The task is to find, among 11 crystals that contain tin, a crystal whose effective electron mass is 0.31 mₑ, within 0.02 mₑ. Each candidate is calculated in turn with revPBE as implemented in GPAW 26.7.0. The calculations start from structures that had been relaxed with PBEsol. The band gap of each candidate is known from earlier calculations and is listed in the following table.

| candidate | structure | band gap (eV) |
|---|---|---|
| Ba3SnS5 | I4/mcm | 1.69 |
| Ca2ZrSnO6 | Pmm2 | 2.64 |
| SiSn3O8 | Immm | 1.56 |
| Cd2GeSnO6 | R3 | 0.85 |
| TiSnPb2O6 | P4mm | 1.73 |
| Si4GeSnN8 | Pm | 2.83 |
| TiSiSn2O8 | I-4m2 | 2.08 |
| Zn2GeSnO6 | R3 | 1.39 |
| SiGe3Sn2N8 | Pm | 1.50 |
| ZnSnO3 | R32 | 1.26 |
| BaZrHfSnO6 | Fmm2 | 3.07 |

For crystals that contain tin, earlier results indicate that the effective electron mass is mostly larger when the band gap is larger. The search makes use of this.

We start with Ba3SnS5, which gives 0.71 mₑ.

The result lies above the target. Moving to a smaller band gap, we calculate ZnSnO3 (band gap 1.26 eV) and find 0.20 mₑ.

A linear estimate from the last two results places the target near a band gap of 1.35 eV. The closest remaining candidate is Zn2GeSnO6 (1.39 eV), which yields 0.20 mₑ.

The result lies below the target. Moving to a larger band gap, we calculate SiSn3O8 (band gap 1.56 eV) and find 0.23 mₑ.

The search ends here without a match for the target of 0.31 mₑ. The results obtained so far, read alongside the guiding rule, indicate that the wanted crystal should have a band gap between 1.56 eV and 1.69 eV. No candidate that remains untried has a band gap in this interval. Of the crystals computed, SiSn3O8 came closest, with a value of 0.23 mₑ.